The aim is to find, among 10 crystals of the CsCl type, one with a Young's modulus of 274.39 GPa, give or take 10.00 GPa. Candidates are calculated one by one with PBE in the unnamed plane-wave code.

Earlier calculations already give the formation energy of each candidate:

| candidate | formation energy (eV/atom) |
|---|---|
| LaMg | -0.120 |
| TiNb | 0.077 |
| ZnPb | 0.170 |
| LiAg | -0.226 |
| AlRu | -0.646 |
| TiRu | -0.750 |
| LiMg | -0.066 |
| AlRh | -1.079 |
| NbW | -0.042 |
| TiCo | -0.403 |

Among crystals of the CsCl type, a higher formation energy has mostly gone with a lower Young's modulus in earlier results. That is used here to pick candidates.

1. The search opens with TiNb, and the result is 24.49 GPa.
2. That is too low, so a crystal with a lower formation energy is next: TiRu, whose formation energy is -0.750 eV/atom. It gives 277.77 GPa.

This crystal fits the target, and the search ends here.